# Searching crystals that contain bismuth for a given maximum zone-centre phonon frequency without LO shift

The task is to find, among 17 crystals that contain bismuth, one whose maximum zone-centre phonon frequency without LO shift is 77 cm⁻¹ to within 10 cm⁻¹. Each candidate is calculated separately with PBE+D3(BJ) in CP2K.

From earlier calculations we know the mean nearest-neighbour distance of each candidate. These values are collected below.

| candidate | structure | mean nearest-neighbour distance (Å) |
|---|---|---|
| GaInBiP | R3m | 2.514 |
| ZnHgBiI | P3m1 | 2.799 |
| BiSbSe3 | R3m | 2.879 |
| CdSnBiP | R3m | 2.634 |
| AlInBi2 | P-4m2 | 2.815 |
| CuBiO3 | R-3c | 1.968 |
| AgBiS2 | R-3m | 2.771 |
| Ca2ZnBi2 | Ibam | 2.936 |
| ZnAlCuBi2 | Pmmm | 2.724 |
| InBBiAs | R3m | 2.302 |
| Ag2HgBi | F-43m | 3.062 |
| AlInBiAs | Pmm2 | 2.619 |
| Cd2BiCl | R3m | 2.838 |
| BiSbS3 | R3m | 2.754 |
| LiBiI4 | C2/m | 3.001 |
| BiSbTe2Se | P2/m | 3.021 |
| Bi2Sb2Te3Se3 | Pm | 2.964 |

Among crystals that contain bismuth, a larger mean nearest-neighbour distance mostly goes with a lower maximum zone-centre phonon frequency without LO shift, according to earlier results. We use this to choose the next candidate.

The search starts with BiSbSe3, which gives 197 cm⁻¹. Too high. A larger mean nearest-neighbour distance should help, so the next candidate is Ag2HgBi, with a mean nearest-neighbour distance of 3.062 Å. It gives 83 cm⁻¹. The search is therefore complete after two runs, and this crystal is the answer.